Sought: a crystal among 9 crystals of space group P4/mmm whose density is 7.6 g/cm³, within 0.3 g/cm³. The density is obtained with PBE in the unnamed plane-wave code, for one candidate at a time.

The mean atomic mass of each candidate is already known and is listed below.

| candidate | mean atomic mass (u) |
|---|---|
| LiH | 3.97 |
| Mg5SiSb2 | 49.14 |
| AlBN | 17.27 |
| MgBe2S3 | 23.08 |
| Ta4O | 147.96 |
| TiRu4Ge | 87.46 |
| TaZnAl2N4 | 44.54 |
| SbP | 76.37 |
| CsVCoN3 | 47.47 |

Earlier results for crystals of space group P4/mmm show that those with a higher mean atomic mass mostly have a higher density. This was used to guide the choice of candidates.

For the first candidate, AlBN, a value of 2.4 g/cm³ is found.

A crystal with a higher mean atomic mass is required, as the last value is too low. Mg5SiSb2, whose mean atomic mass is 49.14 u, yields 3.3 g/cm³.

The last value lies below the target. Moving to a higher mean atomic mass, TiRu4Ge (87.46 u) is calculated, and 10.2 g/cm³ is obtained.

A straight line through the last two results puts the target at a mean atomic mass of about 73.02 u. Of the remaining candidates, SbP comes closest with 76.37 u, and it gives 5.4 g/cm³.

For the mean atomic mass, the data obtained so far and the rule guiding the search place the wanted crystal between 76.37 u and 87.46 u. No untried candidate is found in this range, and the search is therefore closed without a match. Across four runs, the result nearest to 7.6 g/cm³ was recorded for SbP, at 5.4 g/cm³.